This search determines the pressure that brings the electronic permittivity of AlInO3 (P6_3/mmc) to 3.891, within 0.006. Calculations use PBE and are performed in VASP. Runs are available only at the following settings: 0, 3, 6 and 9 GPa.

At 0 GPa, the calculated value is 3.970. The first run used a setting at one end of the available range and gave a value above the target. Only settings on one side remain. The next run uses 6 GPa and gives 3.888. This is within the tolerance, and the search ends. The exact target value of 3.891 lies at about 5.78 GPa, according to interpolation between runs.